Finding the biaxial strain in the (110) plane at which ZrHf3O8 (P-4m2) reaches a given band gap

The problem is to find the biaxial strain in the (110) plane at which the band gap of ZrHf3O8 (P-4m2) reaches 4.02 eV, within 0.01 eV. Calculations with optB88-vdW in SIESTA 5.4.2 are used to answer it. Runs may be carried out at -3, -2, -1 and 0 %, and at no other settings.

The first run, at 0 %, gives 4.22 eV. The first run was made at the extreme setting, and the value obtained is too high. Only settings on one side remain, so −2 % is taken next. It gives 4.13 eV. The change was in the right sense but too small. The next run is therefore made further on, at −3 %, and gives 4.02 eV. This agrees with the target within the tolerance, and the search concludes.